**Screening crystals of space group P4/mmm for a target volume per atom**

Among 8 crystals of space group P4/mmm, I looked for one with a volume per atom of 11.2 Å³ within 0.5 Å³, calculating the volume per atom with PBEsol in VASP for one candidate at a time.

For all candidates the mean atomic mass is available beforehand. I list it in the following table.

| candidate | mean atomic mass (u) |
|---|---|
| Cs2LiGaCl6 | 55.5 |
| La2AlGaSe6 | 84.8 |
| Ta3NbMo4 | 127.4 |
| CaNiO2 | 32.7 |
| Ba2ZnCuO4 | 58.4 |
| TlBi | 206.7 |
| CaSnPb2 | 143.3 |
| CaMoSO2 | 40.0 |

Earlier results for crystals of space group P4/mmm show that those with a higher mean atomic mass mostly have a larger volume per atom. I used this trend to guide the choice of candidates. My first calculation was for CaMoSO2, giving 14.9 Å³. The result lies above the target, which calls for a lower mean atomic mass. I took CaNiO2, at 32.7 u, and its calculation gave 11.1 Å³. This agrees with 11.2 Å³ within the tolerance, so no further candidates needed to be examined.